# Target mean nearest-neighbour distance for CuAgS (Cmcm): search over strain along [100] under uniaxial stress

Task: find the strain along [100] under uniaxial stress at which the mean nearest-neighbour distance of CuAgS (Cmcm) reaches 2.2993 Å, within 0.0005 Å. Each run calculates the mean nearest-neighbour distance with PET-OMAD-S in UPET 0.3.1. Runs are possible only at -2.4, -1.2, 0, +1.2 and +2.4 %.

Starting at 0 %, the result is 2.3017 Å.

So far the value is too high. Given that stretching a crystal usually moves its atoms apart, -1.2 % is run next and produces 2.2993 Å.

That is close enough to 2.2993 Å, and no further runs are made.